Which of 10 crystals of space group Pmmm has a formation energy of -0.57 eV/atom, within 0.10 eV/atom? This was determined by calculating the formation energy of one candidate at a time in the unnamed plane-wave code with PBEsol. Already known for each candidate is the mean atomic mass, as listed here:

```
candidate     mean atomic mass (u)
Cd2Pb2Te3Se                    138
InFe3CoIr3                     115
NiCuPd4Sn2                      98
HfTiSi2                         71
HfCoSi2                         73
Mg3ZnO4                         25
HfNbVWO8                        53
Al4CoNi2Cu                      43
Cs2Pb2Br3Cl3                   103
Co3Ni3Mo2                       68
```

The choice was guided by a trend seen in earlier results for crystals of space group Pmmm: a higher mean atomic mass mostly comes with a higher formation energy.

The search begins with Co3Ni3Mo2. Its formation energy comes out as -0.01 eV/atom. Too high a value is obtained, so the search moves to a lower mean atomic mass. Al4CoNi2Cu, at 43 u, gives -0.54 eV/atom. This is therefore the crystal that was being looked for, with the target of -0.57 eV/atom met within tolerance.